# Screening of crystals that contain iodine for a target bulk modulus

This section searches 10 crystals that contain iodine for one with a bulk modulus of 16.96 GPa to within 0.90 GPa, calculating the bulk modulus of each candidate in turn with PBE+D3(BJ) in VASP. The candidates and their volume per atom, taken from earlier calculations:

```
candidate,volume per atom (Å³)
BiIO (P4/nmm),24.330
InSbI3Cl3 (P3),34.370
MgI2 (R-3m),33.583
Zn2PI (P3m1),25.234
HgIBr (P-4m2),36.616
Mg4I3Br5 (Cm),29.317
AgIO4 (I-42m),16.091
CdHgI4 (P-4m2),40.258
SbAsI6 (R3),38.266
AsI3 (P-31m),36.623
```

Earlier results for crystals that contain iodine show that those with a larger volume per atom mostly have a lower bulk modulus. This guides the choice of candidates. InSbI3Cl3 is taken first. Result: 11.38 GPa. The result is too low. Mg4I3Br5, with a smaller volume per atom of 29.317 Å³, follows and gives 18.35 GPa. The result is too high. MgI2, with a larger volume per atom of 33.583 Å³, follows and gives 17.52 GPa. This is within the tolerance of the target, so this crystal is the one sought.